# Thickness of a film with (11-20) faces and the band gap of MgBeO2 (P3m1)

The aim of this series of runs is to find the thickness of a film with (11-20) faces at which the band gap of MgBeO2 (P3m1) reaches 3.392 eV, within 0.010 eV. Each run is an LDA calculation in GPAW 26.7.0. Structural relaxation was done in a separate, earlier step with PBEsol, and the values here were computed on the resulting structures. The settings available for runs are 4.5, 7.5, 10.5 and 13.5 Å, and each run uses exactly one of them.

Starting at 13.5 Å, the value obtained is 3.448 eV. The search began at one end of the settings, where the result turned out too high. Only one direction was left open after that, and the following run, at 10.5 Å, gave 3.442 eV.

Moving in the same direction as before, since the previous step fell short, the next run at 7.5 Å yields 3.387 eV. As this lies within the tolerance of the target, the search ended at this point.